For Sc3PbC (Pm-3m), the in-plane stress is to be brought to 1.483 GPa within 0.300 GPa by choosing the biaxial strain in the (001) plane. Runs use PET-MAD-S 1.6 in UPET. No setting other than -1.5, -0.75, +0.75 and +1.5 % can be run.

A first run is made at -0.75 %. It gives -1.665 GPa. So far the result is too low. It is known that more stretching needs more tensile stress. The search therefore moves to +0.75 %, which gives 1.615 GPa. This is close enough, and the search ends.